For Ga6AsN5 (P31m), we look for the biaxial strain in the (0001) plane that gives a band gap of 0.74 eV (within 0.01 eV). Calculations with LDA in CP2K will tell us. The structures used here were not relaxed with the same method. They had been relaxed with PBE first. Keep in mind that we cannot pick any setting we like. Runs exist for -0.8, 0, +0.8 and +1.6 % and nothing else.

We start at +0.8 %. The result is 0.69 eV.

Too low. We need a second point to see which way the value moves. At 0 % it is 0.74 eV.

This is within the tolerance, and the search ends. In total we made two runs.